# Lattice thermal conductivity at 300 K of SiC (zinc blende) versus pressure: search for a target value

Runs with PET-OMat-S+D3(BJ) in UPET determine at which pressure the lattice thermal conductivity at 300 K of SiC (zinc blende) comes to 647 W/(m K), within 9 W/(m K). Runs can be made at 0, 5, 10 and 15 GPa and at no other settings.

The first run, at 0 GPa, gives 481 W/(m K).
With the value of the first run too low at the extreme setting, the search can proceed in one direction only. It continues with 5 GPa, giving 541 W/(m K).
The last two runs, joined by a straight line, point to about 13.8 GPa. The nearest setting, 15 GPa, gives 653 W/(m K).
This lies within the tolerance, and the search is complete.